## Search for a specified volume per atom among crystals that contain magnesium

Calculations with SevenNet-0 in SevenNet 0.13.0 are used to search 8 crystals that contain magnesium for a volume per atom of 9.72 Å³, within 0.20 Å³. One candidate is calculated at a time.

The table below lists the known mean atomic mass for each candidate.

\begin{tabular}{lr}
\hline
candidate & mean atomic mass (u) \\
\hline
MgCu2SiO4 (P-3m1) & 30 \\
Mg2ZnO3 (I4/mmm) & 27 \\
CaMgMnO4 (I4mm) & 26 \\
Sr2CaMgF8 (I4/mmm) & 33 \\
MgHfCdGeO6 (R3) & 48 \\
Mg7ZnO8 (P2/m) & 23 \\
MgAg4Sn (F-43m) & 96 \\
Mg2AsO5 (Pnnm) & 25 \\
\hline
\end{tabular}

Within crystals that contain magnesium, earlier results show a larger volume per atom for most of those with a higher mean atomic mass. This serves as a guide in choosing among the candidates. The first candidate is MgCu2SiO4, whose volume per atom comes out as 10.89 Å³. With the result too high, a candidate with a lower mean atomic mass is selected, namely Mg7ZnO8 at 23 u. It yields 9.70 Å³. This crystal matches the target of 9.72 Å³ within the tolerance. The search ends after two runs.